This section determines, by PET-OMat-S+D3(BJ) calculations in UPET, the biaxial strain in the (001) plane that brings the in-plane stress of GeSnO3 (C2/m) to 2.043 GPa with a tolerance of 0.300 GPa. Runs may be carried out at -1.5, -0.75, +0.75 and +1.5 %, and at no other settings.

Starting at -1.5 % yields -3.236 GPa. The value so far is too low. Since more stretching needs more tensile stress, the next setting lies on the side this indicates, and +0.75 % gives 1.396 GPa. The change was in the right direction but too small. A run further along, at +1.5 %, gives 2.771 GPa. The target of 2.043 GPa falls between the results for +0.75 % and +1.5 %, two neighbouring settings, and outside the tolerance of both. The search therefore closes with no setting found. The nearest result is 1.396 GPa, from +0.75 %, and a straight-line estimate places the target at about +1.10 %.